### Share of P replaced by As required for a target density of AlP (zinc blende)

At which share of P replaced by As does the density of AlP (zinc blende) reach 3.6 g/cm³, within 0.1 g/cm³? Calculations with PBE in VASP answer this. Runs can be performed at 0, 25, 50, 75 and 100 % and at no other setting.

At 75 %, the first result is 3.3 g/cm³.

Since the result is too low and the direction is not yet known, a second run at 50 % follows, giving 3.0 g/cm³.

The change went the wrong way. At 100 %, on the other side, the result is 3.6 g/cm³.

This meets the target within the tolerance, and no further runs are needed.